This search looked for the isotropic strain that brought the band gap of KBr (zinc blende) to 4.57 eV, with a tolerance of 0.02 eV, using PBEsol in the unnamed plane-wave code. The set of settings at which runs could be made was restricted to -5.83, -0.7, -0.48, 0 and +5.53 %.

At 0 %, the first run gave 4.33 eV. As the value fell short of the target and one run could not show the direction, a second run was made at +5.53 %. It returned 4.09 eV. Following a straight line through the last two points, the target was expected at about -5.53 %. The next run, at -5.83 %, gave 4.58 eV. With the result within the tolerance around the target of 4.57 eV, the search was complete after three runs.